**The minimum direct gap of crystals that contain tin and the search for a prescribed value**

The following question is considered: which of 14 crystals that contain tin has a minimum direct gap of 1.02 eV, within 0.10 eV? The minimum direct gap is obtained with AM05 in SIESTA, one candidate after another.

Values of the formation energy are available from earlier calculations for all candidates and are summarised in the following table.

```
candidate          structure  formation energy (eV/atom)
Cs2GeSnCl6                Pm                      -1.582
Si4Ge5Sn                 I-4                       0.033
SrSnN2                P4/nmm                      -0.443
KSnAs                 P6_3mc                      -0.429
Si2GeSnO8               Cmm2                      -1.999
RbTlSnF6                P3m1                      -2.469
GeSnO4                  Pnc2                      -1.543
SnPbO3      cubic perovskite                      -1.276
CaSnO3                I4/mcm                      -2.260
ZrGe2SnO6             P4/mmm                      -1.547
HfGeSn2O8                 Cm                      -1.933
HfSnO4                  Pnc2                      -2.567
GeSnO4               P-42_1m                      -1.591
Si14GeSn               P-42m                       0.040
```

In earlier results for crystals that contain tin, the minimum direct gap mostly falls as the formation energy rises, a higher formation energy going with a smaller minimum direct gap. This trend guides the selection. The calculation is first performed for CaSnO3, yielding a minimum direct gap of 1.97 eV. The value is too high. The next candidate is therefore Cs2GeSnCl6, whose formation energy is higher, at -1.582 eV/atom, and for which 3.32 eV is obtained. The calculation for Cs2GeSnCl6 leads away from the target, contrary to the rule of thumb. Other factors besides the formation energy must be involved, and the search is resumed. To lower the result, a crystal with a higher formation energy is required, and Si4Ge5Sn, with 0.033 eV/atom, is selected. It gives 1.04 eV. With this, the crystal that was sought has been found.